This search looks for the pressure that brings the change in volume per atom of La2O3 (P-3m1) to -7.3 % within 0.3 %. All runs use PBEsol in VASP. For now, the runs are limited to the settings 2.5, 5, 7.5 and 10 GPa.

The first run, at 7.5 GPa, gives -5.6 %.

Next comes 5 GPa, because the value is too high and one run alone does not tell which way to go. This gives -3.9 %.

Using a straight line through the two latest results gives about 10.0 GPa, and the run at 10 GPa, the nearest setting, gives -7.2 %.

Here the result falls within the tolerance around the target -7.3 %, and the search ends.

The table below lists every run described above, in the order in which it was made.

| pressure (GPa) | change in volume (%) |
|---|---|
| 7.5 | -5.6 |
| 5 | -3.9 |
| 10 | -7.2 |